### Reaching a target lattice parameter b in HfSO5 (Pnma) by adjusting the share of S replaced by Te

This section asks what share of S replaced by Te brings the lattice parameter b of HfSO5 (Pnma) to 5.7403 Å. A tolerance of 0.0200 Å applies, and the calculations use PBE in VASP. Calculations are available only at 0, 25, 50, 75 and 100 %.

The search begins at 100 %, which yields 5.8699 Å. The first run used an extreme setting, and its value was too high. Only settings on one side therefore remain. The next run uses 50 %. It gives 5.7348 Å. The target of 5.7403 Å is thus met within the tolerance. The search ends after two runs. The exact target of 5.7403 Å would correspond to about 52.0 %, by interpolation between the runs.